**Density of NiCu5 (C2/m) tuned by biaxial strain in the (001) plane**

Calculations with EAM in LAMMPS were used to find the biaxial strain in the (001) plane that brought the density of NiCu5 (C2/m) to 9.12 g/cm³, within 0.02 g/cm³. The runs were limited to -2, -1, 0, +1 and +2 %. No other settings were possible.

A first calculation at 0 % gave 8.86 g/cm³. Result too low. Because stretching a crystal usually lowers its density, the search moved to −1 %, which returned 8.98 g/cm³. The last two results, joined by a straight line, put the target near −2.2 %. The next run was at −2 %, the closest available, and gave 9.11 g/cm³. The search ended here, since the result was inside the tolerance. Total: three runs.